For Co (fcc), we vary the share of Co replaced by Hf and calculate the maximum atomic spin moment with r2SCAN+rVV10 in the unnamed plane-wave code until it meets 2.039 μB, within 0.006 μB. The available runs cover 0, 3.7, 6.25 and 12.5 % and no other settings.

A first run at 3.7 % returns 1.972 μB.
Too low, and with only one run the right direction is unclear, so we probe 12.5 %, which returns 2.040 μB.
This lies within the tolerance of the target, so the search ends here.